I looked for a band gap of 0.880 eV, within 0.040 eV, among 10 crystals that contain zinc. Each candidate was calculated in turn, using PBE+D4 in CP2K. Before these runs, the structures were relaxed with a different method, PBE.

For guidance I used the mean atomic mass, which is known for all of them:

| candidate | structure | mean atomic mass (u) |
|---|---|---|
| MgZn5O6 | P31m | 37.3 |
| MgZn2CdO4 | Cm | 41.4 |
| MgZnCd6Hg2Te10 | Pm | 122.1 |
| Zn4CdSe5 | I-4m2 | 76.9 |
| ZnCdSe2 | P6_3mc | 83.9 |
| ZnHgTeSe | R3m | 118.1 |
| LaZn | CsCl type | 102.1 |
| ZnCdO2 | P-4m2 | 52.4 |
| Zn3SeS2 | C222 | 56.5 |
| InGaZnO4 | R3m | 44.8 |

I chose by mean atomic mass. In earlier results for crystals that contain zinc, crystals with a higher mean atomic mass mostly have a smaller band gap.

ZnCdSe2 came first, with a result of 0.581 eV.

That is too low, so I picked a crystal with a lower mean atomic mass: Zn3SeS2, at 56.5 u. It gave 0.990 eV.

Too high. Next was Zn4CdSe5, with a higher mean atomic mass of 76.9 u. The result was 0.896 eV.

This one fits, so I stopped here.